Searching crystals that contain iridium for a target formation energy

Search among 11 crystals that contain iridium for one with a formation energy of 0.21 eV/atom, with a tolerance of 0.05 eV/atom. The formation energy of each candidate is calculated in turn, with revTPSS in VASP. Known mean nearest-neighbour distances of the candidates, taken from earlier calculations:

\begin{tabular}{lr}
\hline
candidate & mean nearest-neighbour distance (Å) \\
\hline
PtIr (CsCl type) & 2.681 \\
AlGaIr2 (P4/mmm) & 2.598 \\
LaIr3Si2 (P6/mmm) & 2.575 \\
PtIrW2 (Pmm2) & 2.724 \\
PtIr (Cmmm) & 2.670 \\
PtIrSi (half-Heusler) & 2.433 \\
LaIr5 (P6/mmm) & 2.711 \\
Pt2Ir2SiGe3 (Pm) & 2.451 \\
AgIrW2 (Pmm2) & 2.746 \\
PtIr (R-3m) & 2.728 \\
Al2RhIr (P4/mmm) & 2.579 \\
\hline
\end{tabular}

Within crystals that contain iridium, earlier results mostly pair a larger mean nearest-neighbour distance with a higher formation energy. The selection follows this.

First candidate: PtIrW2, with a formation energy of −0.29 eV/atom.

With the value too low, AgIrW2 comes next for its larger mean nearest-neighbour distance of 2.746 Å, and it gives 0.24 eV/atom.

That matches the target within tolerance, and the search ends with this crystal.